**Dependence of the volume per atom of CdHgSeS (P3m1) on biaxial strain in the (0001) plane**

At which biaxial strain in the (0001) plane does the volume per atom of CdHgSeS (P3m1) come to 26.315 Å³, within 0.030 Å³? This is determined from PBEsol calculations carried out in GPAW 26.7.0. The available runs are restricted to -2.4, -1.6, -0.8 and 0 %, and no intermediate settings can be computed.

A first calculation at −2.4 % gives 26.092 Å³. The current value is too low. It is known that stretching a crystal usually gives it more volume. The search therefore moves to −0.8 %, which yields 26.553 Å³. The straight line through the two most recent results meets the target at roughly −1.63 %. At −1.6 %, the nearest setting that can be used, the calculation gives 26.321 Å³. The target, 26.315 Å³, is thus reached within the tolerance after three runs.

For reference, the runs described above are tabulated below in the sequence in which they were carried out.

| strain (%) | volume per atom (Å³) |
|---|---|
| −2.4 | 26.092 |
| −0.8 | 26.553 |
| −1.6 | 26.321 |